Adjusting the pressure to set the lattice parameter b of W2MoS6O3 (Cmmm)

Using PBEsol in Quantum ESPRESSO, we look for the pressure that gives W2MoS6O3 (Cmmm) a lattice parameter b of 15.5907 Å, within 0.0090 Å. For this question the available settings are 0, 1, 2 and 3 GPa, and the answer must be drawn from among them.

We begin at 0 GPa and obtain 15.7807 Å. The value so far is too high. Since pressure usually shortens the lattice parameters, the next setting lies on the side that corrects this, and it is 1 GPa. It gives 15.7188 Å. By a linear estimate from the two latest runs the target lies at about 3.1 GPa, so the next run is made at 3 GPa, the nearest setting available. It gives 15.5970 Å. The result meets the target of 15.5907 Å within the tolerance, which ends the search after three runs.